## Which of the crystals of space group P3m1 has the wanted maximum zone-centre phonon frequency without LO shift

Which of these 13 crystals of space group P3m1 has a maximum zone-centre phonon frequency without LO shift of 666.85 cm⁻¹, within 30.00 cm⁻¹? I answered this with PBE calculations in GPAW, one candidate after another. For each candidate the table gives the known mean atomic mass.

| candidate | mean atomic mass (u) |
|---|---|
| Si3GeSn2 | 66 |
| GaAlN2 | 31 |
| AlInBiAs | 106 |
| ZnBeCdTe3 | 95 |
| TiMoC | 52 |
| Cd3SnSe2S2 | 85 |
| Ge2SnTe2Se | 100 |
| TiSi3C4 | 23 |
| ZnSnTeSe | 98 |
| TaNbSi | 101 |
| Cd3TeSeS | 96 |
| ZnBeTeSe | 70 |
| AlAsN2 | 32 |

Among crystals of space group P3m1, a higher mean atomic mass has mostly gone with a lower maximum zone-centre phonon frequency without LO shift in earlier results, so I let that guide which candidate to try. My first calculation is for Cd3TeSeS. The result is 251.16 cm⁻¹. Too low, so I move to a lower mean atomic mass and pick TiMoC (52 u). The result is 649.65 cm⁻¹. This is the crystal I was looking for.